The pressure at which HfSn3SeS7 (P3m1) reaches a chosen density

The question was at which pressure the density of HfSn3SeS7 (P3m1) comes to 5.646 g/cm³, within 0.030 g/cm³. I answered it by calculations with PBE+D3(BJ) in VASP. As it stands, we can compute results at 0, 1.5, 3, 4.5 and 6 GPa and at no other settings.

At 6 GPa, the first calculation gave 5.772 g/cm³.

It is known that pressure raises the density. As the value was too high, the next run used 4.5 GPa, and the result was 5.647 g/cm³. As this is within the tolerance, no further runs were needed. The search took two runs in total.